NiCuRu (Imm2): lattice parameter b controlled by pressure

For NiCuRu (Imm2), the pressure is sought at which the lattice parameter b comes to 3.606 Å (within 0.003 Å). The runs use rev-vdW-DF2 in CP2K. Only the settings 0, 2.5, 5, 7.5 and 10 GPa are available for runs.

The search starts at 7.5 GPa, which gives 3.600 Å.

The result so far is too low. As pressure usually shortens the lattice parameters, the search moves to 5 GPa, which yields 3.615 Å.

Result: no setting qualifies. The neighbours 5 GPa and 7.5 GPa bracket 3.606 Å without reaching the tolerance. 7.5 GPa is nearer, with 3.600 Å. On a straight line between them, 3.606 Å is reached at about 6.5 GPa.